# Control of band gap in Ga2AsP (Cmm2) by strain along [100] under uniaxial stress

Using PBEsol in ABINIT, runs at several settings of the strain along [100] under uniaxial stress are made until the band gap of Ga2AsP (Cmm2) lies within 0.008 eV of 1.058 eV. Calculations are available only at -3, -2, -1 and 0 %.

The first run, at −2 %, gives 1.000 eV. This lies below the target, and the direction is not yet known. The second run, at −3 %, gives 0.892 eV. From a linear estimate through the last two points, the target lies at about −1.5 %. The run at the nearest available setting, −1 %, gives 1.037 eV. Moving further in the same direction, to 0 %, gives 1.061 eV. With this result inside the tolerance, the search is complete after four runs. Interpolation between the runs places exactly 1.058 eV at about −0.12 %.